## Finding a crystal with a given minimum direct gap among crystals that contain selenium

We have 11 crystals that contain selenium and want the one with a minimum direct gap of 1.13 eV, allowing 0.08 eV. The minimum direct gap is calculated with WC in FLEUR MaX-R8.1 for one candidate at a time. All calculations start from structures relaxed beforehand with PBEsol.

The following table gives the known mean atomic mass for each candidate.

```
candidate,structure,mean atomic mass (u)
In4SeS3,Pm,79.3
Sc4Te3Se3,C2,80.0
Pb2SeS,R-3m,131.4
MgZnSe2,P-4m2,61.9
BeCdSeS,R3m,58.1
Pb2SeS,C2/m,131.4
Mg2SeS,P3m1,39.9
Zn3CdTe3Se,Pmm2,96.3
ZnBeSe2,P3m1,58.1
Pb5Se3S2,C2/m,133.7
La2Se3,P-3m1,102.9
```

We pick candidates with one trend in mind. In earlier results for crystals that contain selenium, a higher mean atomic mass mostly came with a smaller minimum direct gap.

Starting with BeCdSeS, we get a minimum direct gap of 1.82 eV. Since we are above the target, we move to a higher mean atomic mass and try Sc4Te3Se3, with a mean atomic mass of 80.0 u. This gives 0.75 eV. Fitting a straight line through the last two results, the target lies near a mean atomic mass of 72.2 u. So we try In4SeS3, with a mean atomic mass of 79.3 u, and obtain 1.33 eV. The search ends here without a hit. The rule that guided it, combined with what we computed, points to a mean atomic mass somewhere from 79.3 u to 80.0 u. There is no untried candidate in that interval, so we stop. For the record, the closest result was the one for In4SeS3, at 1.33 eV.